The aim is to find the pressure at which the mean nearest-neighbour distance of BaInP (I4_1md) reaches 2.809 Å, to within 0.004 Å. This is answered with optB86b-vdW calculations in VASP 6.6.1. Only the settings 0, 1.5, 3 and 4.5 GPa are available for these runs.

The first run, at 4.5 GPa, gives 2.802 Å.

It is known that pressure usually brings the atoms closer together. With the present value too low, the search therefore moves to 3 GPa, which returns 2.820 Å. No setting meets the tolerance. The target of 2.809 Å lies between the results for the neighbouring settings 3 GPa and 4.5 GPa, but neither is close enough. The nearer is 4.5 GPa, at 2.802 Å. A straight line between the two results reaches the target at about 3.9 GPa.